Searching crystals that contain chlorine for a target band gap

The band gap of 11 crystals that contain chlorine is calculated one by one with LDA in VASP 6.6.1 until one comes within 0.200 eV of 2.584 eV.

For each candidate, the formation energy is already known from earlier calculations and is given below.

| candidate | formation energy (eV/atom) |
|---|---|
| Li3ICl2 (I4/mmm) | -1.791 |
| PbClF (P4/nmm) | -1.993 |
| CsPbIBrCl (Pmmm) | -1.469 |
| Hg2AsCl (R3m) | -0.174 |
| Li2PCl5 (I4/m) | -1.225 |
| K4IBrCl2 (P2/c) | -1.984 |
| SrCl2 (fluorite) | -2.732 |
| BiClO (P4/nmm) | -1.574 |
| Li3ClO (Pm-3m) | -2.068 |
| RbLiPb2Cl6 (P4/mmm) | -1.365 |
| CaMoSe2Cl (I-4m2) | -0.939 |

Since earlier results for crystals that contain chlorine show that those with a higher formation energy mostly have a smaller band gap, the formation energy of each candidate offered a guide to where its band gap would lie.

CsPbIBrCl is calculated first. Its band gap is 1.015 eV. This is too low, so a crystal with a lower formation energy is next: PbClF, whose formation energy is -1.993 eV/atom. It gives 3.200 eV. According to a straight line through the last two results, a formation energy of about -1.845 eV/atom should meet the target. The closest of the remaining crystals is Li3ICl2, with -1.791 eV/atom, which gives 4.467 eV. With Li3ICl2, the result moved in the wrong direction, so the formation energy does not fully determine the outcome. The search continues from here. With the value too high, a candidate with a higher formation energy follows. BiClO, whose formation energy is -1.574 eV/atom, gives 2.535 eV. This matches the target of 2.584 eV, so the search stops with this crystal.